## Matching a required effective hole mass among crystals that contain selenium

Which of 9 crystals that contain selenium has an effective hole mass of 0.309 mₑ, within 0.010 mₑ? The effective hole mass is calculated with HSE06 in the unnamed plane-wave code, one candidate at a time. From earlier calculations, the candidates have the following values of band gap:

```
candidate            band gap (eV)
Mg2SiGeSe6 (R3)              1.070
Mg3Te2Se (Immm)              1.136
InCuSeS (Pm)                 0.922
Y4Cu4SeS3O4 (I4mm)           2.597
MgCu2SiSe2S2 (Fmm2)          2.402
GeSe2 (I-42d)                2.648
Mg2GaAgSe4 (I-42m)           2.474
CdCu2SnSe2S2 (Fmm2)          0.934
Zn3HgSe4 (Cm)                1.471
```

Among crystals that contain selenium, a larger band gap has mostly gone with a larger effective hole mass in earlier results, and the search uses this as a guide.

The search starts with Mg3Te2Se, which gives 0.468 mₑ. Too high, so the search moves to a smaller band gap. The choice is InCuSeS, with 0.922 eV, which gives 0.310 mₑ. The result lies within the tolerance, so this crystal is the one sought. The search took two runs.